The aim is to find the strain along [001] under uniaxial stress at which P4S5 (P2_1/m) has a minimum direct gap of 4.028 eV, to within 0.009 eV. I use PBE0 in VASP. All calculations start from structures relaxed with r2SCAN+D3(BJ). I can run calculations only at the following settings: -0.75, 0, +0.75 and +1.5 %.

Starting at 0 %, I get 4.046 eV. That is too high, and one run does not show which way to go, so I try +1.5 %. It gives 4.103 eV. A straight line through the last two runs reaches the target at about -0.47 %. The nearest available setting is -0.75 %, which gives 4.002 eV. Outcome: no suitable setting. -0.75 % and 0 % are neighbouring settings whose results enclose 4.028 eV, but each misses the tolerance. Best of the two is 0 % (4.046 eV). By linear interpolation the target would be met at about -0.31 %.